We ask which of 12 crystals of three elements has an elastic constant C44 of 182 GPa, within 6 GPa, and calculate the elastic constant C44 one candidate at a time with PBEsol in the unnamed plane-wave code. The following table collects the volume per atom of the candidates, taken from earlier calculations.

\begin{tabular}{lrr}
\hline
candidate & structure & volume per atom (Å³) \\
\hline
NbGaCl6 & R-3 & 26.165 \\
ScAl3C3 & P-6m2 & 13.327 \\
TiAlIr & I4mm & 14.676 \\
K2SeBr6 & Fm-3m & 30.823 \\
CdNi3N & Pm-3m & 10.950 \\
Ta2VN3 & P-6 & 10.493 \\
GaFeCo2 & Heusler & 11.193 \\
TiAl2Ru3 & P4/mmm & 13.514 \\
In2SiF6 & Fm-3m & 16.443 \\
CsLuS2 & R-3m & 26.721 \\
BeSeO4 & I-4 & 13.055 \\
NaZnP & P6\_3mc & 21.961 \\
\hline
\end{tabular}

Earlier work on crystals of three elements shows the elastic constant C44 mostly falling as the volume per atom rises, so candidates with a larger volume per atom are expected to have a lower elastic constant C44.

1. K2SeBr6 comes first and gives 9 GPa.
2. The result falls short of the target. We therefore pick CdNi3N, whose volume per atom is smaller at 10.950 Å³, and obtain 67 GPa.
3. Since the value lies below the target, we choose a smaller volume per atom and calculate Ta2VN3 (10.493 Å³), which gives 180 GPa.

It is the crystal the search is after, so no further candidate is checked.